# Volume per atom screening of crystals of three elements against a target value

This section searches 9 crystals of three elements for one with a volume per atom of 9.64 Å³ within 0.60 Å³. Each candidate's volume per atom is calculated in turn with PBEsol, using the unnamed code. The candidates, with their previously known mean atomic masses, are these:

| candidate | structure | mean atomic mass (u) |
|---|---|---|
| BeCu3O4 | P-43m | 32.96 |
| TaMo3N4 | P-3m1 | 65.60 |
| CsCN | Amm2 | 52.98 |
| Cr2CoSe4 | C2/m | 68.40 |
| Cs2BrCl | P4/mmm | 95.29 |
| Ta2AgSb3 | P-4m2 | 139.17 |
| LiTiO2 | R-3m | 21.70 |
| YInCu2 | Heusler | 82.70 |
| CuAgCl2 | P3m1 | 60.58 |

In earlier work on crystals of three elements, those with a higher mean atomic mass were mostly found to have a larger volume per atom. Candidates are picked with this in mind. First to be calculated is CuAgCl2, with a volume per atom of 21.28 Å³. The result lies above the target. The next choice, LiTiO2, has a lower mean atomic mass of 21.70 u and gives 8.84 Å³. Linear estimate from the last two results: mean atomic mass about 24.20 u. Closest remaining candidate: BeCu3O4, at 32.96 u. Result: 9.77 Å³. With this the search is complete after three runs: this is the crystal required.